**Screening crystals that contain boron for a chosen band gap**

The task is to find which of 10 crystals that contain boron reaches a band gap of 3.9 eV ±0.2 eV. Candidates are run one by one with PBE+D3(BJ) in Quantum ESPRESSO 7.5.

Here are the candidates with their formation energy, taken from earlier calculations:

| candidate | structure | formation energy (eV/atom) |
|---|---|---|
| In2B2PN3 | P3m1 | 0.291 |
| Ga2B2PN3 | P3m1 | -0.129 |
| AlB6SbN6 | Fmm2 | -0.589 |
| RbBH8O7 | P-1 | -1.263 |
| AlB7N8 | Pmm2 | -1.007 |
| AlGa2B3P6 | Amm2 | 0.513 |
| AlB5Sb6 | P-62m | 0.877 |
| AlB5N6 | R32 | -1.089 |
| AlGa2B3As3N3 | P-62m | 0.048 |
| Al2GaBN4 | Cm | -0.747 |

Among crystals that contain boron, those with a higher formation energy have mostly had a smaller band gap in earlier results. That guides which candidate to try.

First candidate AlB7N8, result 2.1 eV.

Too low. A lower formation energy should help, so the next candidate is RbBH8O7, with a formation energy of -1.263 eV/atom. It gives 3.9 eV.

So this one matches 3.9 eV, and the search ends here.